# NiAgAsCl (R3m): finding the pressure that gives a target volume per atom

At which pressure does the volume per atom of NiAgAsCl (R3m) come to 14.458 Å³, within 0.100 Å³? This is determined here by calculations with PBEsol, carried out in Quantum ESPRESSO. Runs can be performed at 0, 5, 10 and 20 GPa, and at no settings in between.

The search begins at 0 GPa, with a result of 17.388 Å³. At this point the result is too high. It is known that pressure lowers the volume per atom. This points the search toward 10 GPa, where the value is 15.536 Å³. According to a straight line through the previous two runs, the target lies at about 15.8 GPa. At 20 GPa, the setting closest to this, the calculation gives 14.416 Å³. That value is close enough to the target of 14.458 Å³, and no further runs are needed.